The pressure at which Hf2Ti2VN5 (I4/mmm) reaches a target density

We look for the pressure that brings the density of Hf2Ti2VN5 (I4/mmm) to 9.70 g/cm³ within 0.02 g/cm³, using PBEsol in VASP. Only 0, 4, 8 and 16 GPa are available as settings for the runs.

At 0 GPa, the first calculation yields 9.44 g/cm³. The current result is too low. We use the fact that pressure raises the density and choose 4 GPa as the next setting. This run gives 9.56 g/cm³. Through the last two results, a straight line hits the target near 8.7 GPa. At 8 GPa, the nearest setting we can use, we get 9.69 g/cm³. We accept this result, since it falls within the tolerance around the target 9.70 g/cm³. The search ends after three runs.